## SnO2 (Pbcn): setting the lattice parameter c by way of the share of Sn replaced by Ge

For SnO2 (Pbcn), where does the lattice parameter c hit 5.253 Å, to within 0.020 Å, as we vary the share of Sn replaced by Ge? We find out with PBEsol in VASP. What we have to work with is a fixed set of settings, namely 0, 25, 50, 75 and 100 %.

Beginning at 25 %, the result is 5.140 Å. That's below the target. Since one run can't tell us the direction, we add a run at 50 %, which gives 5.016 Å. Following a straight line through the last two results lands us near 2 %. Running at the closest setting, 0 %, we get 5.254 Å. That is close enough, and with three runs made the search is finished.